Finding the share of C replaced by Si that gives C (diamond) a chosen density

For C (diamond), we look for the share of C replaced by Si at which the density equals 3.525 g/cm³ within 0.060 g/cm³. Each run uses PBE in CP2K. Our calculations admit no settings other than 0, 37.5, 62.5, 87.5 and 100 %.

We begin at 37.5 % and obtain 3.240 g/cm³.

The result lies below the target. Since a single run does not show the direction, we try 62.5 % next and obtain 2.896 g/cm³.

A linear estimate from the last two runs places the target near 17 %. We run at 0 %, the closest available setting, and obtain 3.492 g/cm³.

Here the result reaches the target of 3.525 g/cm³ within the tolerance, and the search ends.